## Searching crystals of space group Cmc2_1 for a wanted minimum optical phonon frequency

I am looking for a crystal among 9 crystals of space group Cmc2_1 whose minimum optical phonon frequency is 213 cm⁻¹, within 5 cm⁻¹. Each candidate is calculated in turn with PBEsol in Quantum ESPRESSO.

For each candidate, the table below lists the bulk modulus from earlier calculations.

| candidate | bulk modulus (GPa) |
|---|---|
| Al2O3 | 86 |
| Cu2SiO3 | 68 |
| Si2N2O | 125 |
| CsLaCdN2 | 56 |
| Sc2AlN3 | 168 |
| Li2SnO3 | 60 |
| Ti2N2O | 102 |
| Si2As2O | 33 |
| Li2PbO3 | 57 |

Earlier results for crystals of space group Cmc2_1 show that those with a higher bulk modulus mostly have a higher minimum optical phonon frequency. This guides the choice of the next candidate.

Al2O3 is calculated first and gives 151 cm⁻¹. That is too low, so the next candidate should have a higher bulk modulus: Si2N2O, with 125 GPa. It gives 179 cm⁻¹. Too low, so I pick Sc2AlN3, whose bulk modulus is higher at 168 GPa. Its result is 215 cm⁻¹. So this is the crystal that fits the target of 213 cm⁻¹. The search ends after three runs.